Which of the crystals of space group R-3m that contain nitrogen comes closest to the wanted mean nearest-neighbour distance

We want to find, among 10 crystals of space group R-3m that contain nitrogen, one whose mean nearest-neighbour distance is 2.1165 Å to within 0.0200 Å. Each candidate is calculated in turn with rSCAN in VASP. We already have the mean atomic mass for all candidates, and it is listed here.

```
candidate	mean atomic mass (u)
RbTaN2	74
Zr2Ti4NbN7	40
Zr2Hf2NbN5	70
Nb5C2N3	53
Ba2N	96
Hf3Ge3N8	62
Ti2CN	30
In2CN	64
ScGaN2	36
Si3Ge3N8	30
```

To pick candidates, we rely on what earlier results for crystals of space group R-3m that contain nitrogen show: those with a higher mean atomic mass mostly also have a larger mean nearest-neighbour distance.

1. For RbTaN2, the first candidate, the calculation yields 2.3206 Å.
2. That is too high, so a crystal with a lower mean atomic mass is next: Nb5C2N3, whose mean atomic mass is 53 u. It gives 2.1969 Å.
3. The linear estimate from the last two results is a mean atomic mass of about 39 u, so we take Zr2Ti4NbN7, whose mean atomic mass of 40 u is nearest among those left. It gives 2.1744 Å.
4. The target lies below this value. The next crystal should have a lower mean atomic mass, and ScGaN2, at 36 u, is chosen. Its result is 2.1680 Å.
5. Because the result is too high, we choose Ti2CN next, whose mean atomic mass of 30 u is lower. Its value is 2.1240 Å.

This crystal meets the tolerance, and the search closes after five runs.